There are 9 crystals of two elements to choose from. We want one with a maximum zone-centre phonon frequency without LO shift of 111 cm⁻¹, give or take 20 cm⁻¹. Each candidate is calculated in turn with PBE+D3(BJ) in ABINIT.

Earlier calculations give the volume per atom of each candidate. The table lists them.

| candidate | volume per atom (Å³) |
|---|---|
| PbI2 (CdI2 type) | 41.8 |
| SrCl2 (fluorite) | 28.0 |
| GaSe (P6_3/mmc) | 24.6 |
| SiS2 (Ibam) | 23.8 |
| MgCl2 (CdI2 type) | 22.2 |
| MgI2 (CdI2 type) | 33.5 |
| BiI3 (C2/m) | 42.6 |
| SiS2 (I-42d) | 21.3 |
| BiBr3 (C2/m) | 35.7 |

A rule of thumb guides the next pick. In earlier results for crystals of two elements, those with a larger volume per atom mostly have a lower maximum zone-centre phonon frequency without LO shift. The search begins with GaSe. The calculation gives 306 cm⁻¹. The result is above the target. We turn to a crystal with a larger volume per atom: MgI2, at 33.5 Å³. Its result is 267 cm⁻¹. That is too high. So the next crystal should have a larger volume per atom. We pick PbI2, with 41.8 Å³. It gives 112 cm⁻¹. That is close enough to 111 cm⁻¹. The search among the crystals ends here.